## Crystals that contain caesium screened for minimum direct gap

Which of 12 crystals that contain caesium has a minimum direct gap of 0.864 eV, within 0.090 eV? The minimum direct gap is calculated with PW91 in VASP, one candidate at a time. Before the property calculations, each structure was relaxed with PBE.

Known values of mean atomic mass for all candidates:

| candidate | mean atomic mass (u) |
|---|---|
| Cs2InSbBrCl5 (I4mm) | 76 |
| Cs2Se3 (Cmc2_1) | 101 |
| Cs2InBiBrCl5 (I4mm) | 85 |
| CsCdBr3 (P6_3/mmc) | 97 |
| Cs6Cl4O (R-3c) | 87 |
| Cs4HI2F (Cmmm) | 101 |
| CsYSO (Pmm2) | 67 |
| CsScSO (Pmm2) | 56 |
| CsPbBr3 (Pnma) | 116 |
| CsInSO (Pmm2) | 74 |
| Cs4HBr2F (Cmmm) | 89 |
| CsAgO (I4/mmm) | 86 |

Earlier results show a trend for crystals that contain caesium. Those whose mean atomic mass is higher mostly have a larger minimum direct gap, and this guides the selection.

The first candidate is Cs2InBiBrCl5, with a minimum direct gap of 1.424 eV. Since the value is above the target, the next candidate has a lower mean atomic mass: CsInSO at 74 u, giving 0.501 eV. A linear estimate from the last two results points to a mean atomic mass near 78 u. The closest remaining candidate is Cs2InSbBrCl5, at 76 u, with 0.938 eV. This crystal meets the target of 0.864 eV, and the search stops here.